Which biaxial strain in the (001) plane yields the wanted mean nearest-neighbour distance in BaPCl (Cc)

At what biaxial strain in the (001) plane does the mean nearest-neighbour distance of BaPCl (Cc) reach 2.561 Å, within 0.001 Å? Calculations with r2SCAN in GPAW 26.7.0 answer this. Calculations can be done for -3, -2, -1 and 0 % and for no other setting.

The first setting tried is 0 %. It yields 2.573 Å. So far the result is too high. We know that stretching a crystal usually moves its atoms apart. That points to -2 %, which gives 2.565 Å. A straight line through the last two results points to -3.0 %. The nearest setting we can use is -3 %. It gives 2.561 Å. The target is 2.561 Å, and this result lies within the tolerance. We stop here.